One at a time, 15 crystals of space group P-4m2 are calculated with LDA in GPAW 26.7.0 until one has a Young's modulus of 137.6 GPa, within 4.0 GPa. From earlier calculations, the candidates have the following values of formation energy.

| candidate | formation energy (eV/atom) |
|---|---|
| GeSiC2 | 0.0716 |
| SiGe2Pb | 0.2045 |
| CsRbMgSe2 | -0.8732 |
| Na2MgZnAs2 | -0.5366 |
| In2AsP | -0.2153 |
| Al2SbAs | -0.2821 |
| Ga3InSb4 | -0.1158 |
| Hg2SeS | -0.2476 |
| NbSiC2 | 0.2478 |
| MgHgS2 | -0.8978 |
| InAlSb2 | -0.1218 |
| Si5Sn3 | 0.1339 |
| HgCdSe2 | -0.3777 |
| MgHgSe2 | -0.7180 |
| ZnCdO2 | -1.4192 |

Earlier results for crystals of space group P-4m2 show that those with a higher formation energy mostly have a higher Young's modulus. This guides the choice here, though the rule is drawn from crystals of space group P-4m2 only.

First candidate: InAlSb2. It gives 67.7 GPa.

Too low. The next candidate should have a higher formation energy, so NbSiC2 (0.2478 eV/atom) is tried. It gives 138.1 GPa.

This crystal is the one sought. The search is complete after two runs.